# Screening crystals of space group F-43m that contain mercury by formation energy

We search 16 crystals of space group F-43m that contain mercury for a formation energy of −0.2520 eV/atom, with a tolerance of 0.0300 eV/atom, calculating one candidate at a time with PET-OMat-S in UPET 0.3.1. For each candidate the volume per atom is known from earlier work, and the values are shown below.

```
candidate   volume per atom (Å³)
Al4GaHgSe8                 23.55
ErYCdHg                    25.73
NaNdMgHg                   26.67
RbNdMgHg                   33.43
LiNdMgHg                   24.26
Li2HgBi                    23.14
AuHg2Bi                    24.56
VAl4HgSe8                  22.98
GdZnHgPt                   20.59
GdCdHgPt                   21.92
Al4FeHgSe8                 22.70
GdAgHgPt                   21.38
ZrHgIr4                    17.15
KNdMgHg                    31.19
GdMgHgPt                   21.47
MnAl4HgSe8                 23.07
```

Earlier results for crystals of space group F-43m that contain mercury show that those with a larger volume per atom mostly have a higher formation energy, and we use this to guide the choice.

First, RbNdMgHg is calculated, giving a formation energy of 0.1211 eV/atom. The result is above the target, so we move to a crystal with a smaller volume per atom. We choose NaNdMgHg (26.67 Å³), which gives −0.1473 eV/atom. A straight line through the last two results puts the target at a volume per atom of about 24.03 Å³. Of the remaining candidates, LiNdMgHg comes nearest (24.26 Å³), and it gives −0.2497 eV/atom. This is the crystal we were looking for, so the search stops here.